## Pressure and the product of resistivity and mean free path of YB2 (P6/mmm)

This section determines the pressure at which YB2 (P6/mmm) has a product of resistivity and mean free path of 11.23 ×10⁻¹⁶ Ω m², within 0.03 ×10⁻¹⁶ Ω m², using PBEsol in the unnamed code. At present, runs can be set up at 0, 3, 6 and 12 GPa only.

A first run at 6 GPa results in 10.94 ×10⁻¹⁶ Ω m². This is below the target, and one run does not show which way to go, so a second run is made at 3 GPa. It gives 11.08 ×10⁻¹⁶ Ω m². From a linear estimate through the last two runs, the target lies at about -0.2 GPa. The closest setting, 0 GPa, gives 11.24 ×10⁻¹⁶ Ω m². The target of 11.23 ×10⁻¹⁶ Ω m² is met within the tolerance, and no further runs are needed.